The biaxial strain in the (0001) plane at which the in-plane stress of TaNbAg2O6 (R3) reaches -4.13 GPa, within 0.70 GPa, was determined from PBEsol calculations performed with VASP. Runs can be performed only at the settings -3, -1.5, +1.5 and +3 %, and no intermediate values are accessible.

A first run at -3 % gave -8.26 GPa.

The value obtained so far was too low. Since more stretching needs more tensile stress, the search moved to +1.5 %, which gave 3.40 GPa.

Linear estimation from the last two runs gives approximately -1.4 %. The calculation was therefore performed at -1.5 %, the nearest setting available, and gave -3.84 GPa.

Agreement within the tolerance was thereby reached after three runs, and the search was ended.